In this section I look among 9 crystals of space group R-3m that contain iodine for one whose lattice parameter c is 22.716 Å, to within 0.200 Å. Each candidate was calculated in turn with PBE, using CP2K 2026.2. The table below gives the mean atomic mass of every candidate, which was known before the search began.

<table>
<tr><th>candidate</th><th>mean atomic mass (u)</th></tr>
<tr><td>Li2ICl</td><td>44.1</td></tr>
<tr><td>Cs2IBr</td><td>118.2</td></tr>
<tr><td>Cs2IF</td><td>102.9</td></tr>
<tr><td>Ag2ICl</td><td>94.5</td></tr>
<tr><td>Ca2IN</td><td>55.3</td></tr>
<tr><td>Na2ICl</td><td>52.1</td></tr>
<tr><td>Ba2IN</td><td>103.9</td></tr>
<tr><td>K2ICl</td><td>60.1</td></tr>
<tr><td>Sr2IN</td><td>79.0</td></tr>
</table>

In earlier results for crystals of space group R-3m that contain iodine, the mean atomic mass and the lattice parameter c have mostly risen together, a higher mean atomic mass going with a larger lattice parameter c. I follow this trend in picking the next candidate. A first calculation, for Ag2ICl, gives 19.969 Å. As the value is too low, I went on to Cs2IBr, whose mean atomic mass of 118.2 u is higher. The calculation gives 26.627 Å. A straight line through the last two results puts the target at a mean atomic mass of about 104.3 u. Of the remaining candidates, Ba2IN comes nearest, at 103.9 u, and it gives 25.202 Å. Since the value exceeds the target, the next candidate should have a lower mean atomic mass. I chose Cs2IF (102.9 u) and obtained 25.179 Å. The search therefore ends without a match. Taken together with the rule I followed in choosing candidates, the results so far place the wanted crystal at a mean atomic mass between 94.5 u and 102.9 u, yet none of the candidates I have not tried falls in that interval. The nearest result came from Cs2IF, at 25.179 Å.